The question is at which share of O replaced by S the density of WO3 (ReO3 type) reaches 5.3 g/cm³, within 0.1 g/cm³. Calculations with PBEsol in Quantum ESPRESSO answer it. Each run must use one of the settings 0, 33.3, 66.7, 83.3 and 100 %.

A first calculation at 0 % yields 7.0 g/cm³.

The first setting tried was the outermost one available. The value it produced was too high. Only one direction is left open. The next run uses 66.7 % and returns 5.3 g/cm³.

This lies within the tolerance, and the search ends.